This search looks for an effective hole mass of 0.958 mₑ, within 0.030 mₑ, among 15 crystals of space group I-4m2. Each candidate is calculated in turn, using PBE in GPAW.

Earlier calculations give the minimum direct gap of every candidate. The values are listed below.

| candidate | minimum direct gap (eV) |
|---|---|
| Al2GaAs3 | 1.1 |
| AlGa2AsP2 | 1.3 |
| Al2InAs3 | 0.9 |
| Ga2InN3 | 0.5 |
| AlTlH4 | 3.5 |
| GaIn2P3 | 0.6 |
| Al2GaP3 | 1.8 |
| Hf2SiGeO8 | 4.7 |
| Al2GaSb3 | 0.6 |
| ZnCd2Te2Se | 0.6 |
| AlGa2As2P | 1.0 |
| Si2SnC3 | 1.7 |
| Al3Sb2As | 0.9 |
| Al2BAsP2 | 0.8 |
| Al2InAsP2 | 1.6 |

For crystals of space group I-4m2, earlier results link the two properties. Those with a larger minimum direct gap mostly have a larger effective hole mass. The next candidate is chosen on this basis.

1. The first candidate is AlGa2As2P. Its effective hole mass comes out as 0.154 mₑ.
2. Below the target, so we move to a larger minimum direct gap. Al2GaP3 has 1.8 eV and gives 0.295 mₑ.
3. The result is below the target. Next is AlTlH4, whose minimum direct gap is larger, at 3.5 eV. It gives 0.979 mₑ.

This is the crystal the search looked for.